Suppose a band gap of 0.392 eV is required, within 0.030 eV. Which of 10 crystals of space group Imm2 that contain sulfur provides it? We calculate candidates one at a time, using Quantum ESPRESSO 7.5 with rev-vdW-DF2.

Earlier calculations give the following values of formation energy for the candidates.

```
candidate   formation energy (eV/atom)
Ge3PbSe2S2                     -0.3451
WMo3S8                         -1.0216
Ge4SeS3                        -0.3251
TaMo3S8                        -1.0711
NbW3S8                         -1.0218
TaWMo2S8                       -1.0532
VW2MoS8                        -0.9980
Pb4SeS3                        -0.6030
Ge3SnSe2S2                     -0.3356
VWMo2S8                        -1.0176
```

Earlier results for crystals of space group Imm2 that contain sulfur show that those with a higher formation energy mostly have a larger band gap. This guides the choice of the next candidate.

1. We begin with Ge4SeS3 and obtain 0.441 eV.
2. To bring the value down, Ge3PbSe2S2 is calculated (formation energy -0.3451 eV/atom, lower): 0.380 eV.

Since this crystal meets the target, the search is complete after two runs.